This memo describes a search for the biaxial strain in the (001) plane at which InP (zinc blende) has a volume per atom of 26.60 Å³, with a tolerance of 0.02 Å³. The calculations use GFN1-xTB in tblite 0.8.0. Only the following settings can be evaluated: -1.5, -1, -0.5 and 0 %.

A first calculation at 0 % yields 26.66 Å³. At this stage the result is too high. It is known that stretching a crystal usually gives it more volume. The search therefore moves to -1 %, where the value is 26.45 Å³.

A straight line through the last two runs reaches the target at about -0.29 %. The nearest available setting is -0.5 %, which gives 26.56 Å³. The neighbouring settings -0.5 % and 0 % give results on either side of 26.60 Å³, and both miss the tolerance. The best available setting is therefore -0.5 %, with 26.56 Å³. On a straight line between the two results, the target corresponds to about -0.30 %.

All runs discussed in the preceding text are summarized in the table below, in order of execution.

| strain (%) | volume per atom (Å³) |
|---|---|
| 0 | 26.66 |
| -1 | 26.45 |
| -0.5 | 26.56 |